Screening of crystals of space group Cmmm for a target formation energy

This section searches 13 crystals of space group Cmmm for a formation energy of -2.2337 eV/atom, within 0.1000 eV/atom. Calculations are done individually with GPAW 26.7.0, using r2SCAN.

Values of volume per atom for each candidate, from earlier calculations, are listed below.

| candidate | volume per atom (Å³) |
|---|---|
| CaCu2Pt3 | 16.81 |
| ZnFe5 | 12.08 |
| CaCuPt4 | 17.53 |
| TiTaSi2 | 15.17 |
| TaSi | 15.63 |
| TaW4Mo3 | 16.10 |
| SiGeO4 | 8.59 |
| MgAl2 | 17.84 |
| SnSiO4 | 9.86 |
| ScTaO4 | 11.88 |
| InAg2Sn | 21.06 |
| Ta2NiO6 | 11.33 |
| La2ScTaO7 | 14.28 |

In earlier results for crystals of space group Cmmm, volume per atom and formation energy mostly increase together. Candidates are chosen accordingly.

The first candidate is CaCuPt4. Its formation energy comes out as -0.5342 eV/atom. Since the value is above the target, ZnFe5 is chosen next for its smaller volume per atom of 12.08 Å³. It yields 0.0105 eV/atom. Contrary to expectation, ZnFe5 lies further from the target. Factors other than the volume per atom evidently matter, and the search goes on. Since the value is above the target, SiGeO4 is chosen next for its smaller volume per atom of 8.59 Å³. It yields -2.2891 eV/atom. This is the required crystal. The search is complete after three runs.